Which of 13 crystals that contain aluminium has a band gap of 1.347 eV, to within 0.070 eV? The band gap is obtained candidate by candidate from PBE calculations in PySCF 2.15.1. Before these calculations, the structures had been relaxed using PBEsol. The candidates and their previously known mean atomic mass are as follows.

| candidate | mean atomic mass (u) |
|---|---|
| YAlN2 (P4/mmm) | 36.0 |
| Y3Al2InN6 (P3m1) | 43.3 |
| LuAlN2 (P4/mmm) | 57.5 |
| Al2In2Sb3As (Pm) | 90.5 |
| AlIn3B2Sb3P3 (P31m) | 70.9 |
| Al2Pt4P3I3 (P3m1) | 109.0 |
| Al4AsP3 (Cm) | 34.5 |
| Nb3Al (Pm-3n) | 76.4 |
| EuAl3Ru2 (P6/mmm) | 72.5 |
| ScZnAlC2 (P-4m2) | 32.3 |
| Ti2AlIr (P4/mmm) | 78.7 |
| AlB3N4 (P-43m) | 14.4 |
| LuScAl2O6 (Fm-3m) | 37.0 |

In earlier work on crystals that contain aluminium, crystals with a higher mean atomic mass were mostly found to have a smaller band gap. The search uses this tendency to select candidates.

For the first candidate, Nb3Al, the calculation gives 0.000 eV. A result below the target calls for a crystal with a lower mean atomic mass. The next candidate, Y3Al2InN6 (43.3 u), gives 1.395 eV. With its result inside the tolerance, this crystal is the one sought, and no further candidates are examined.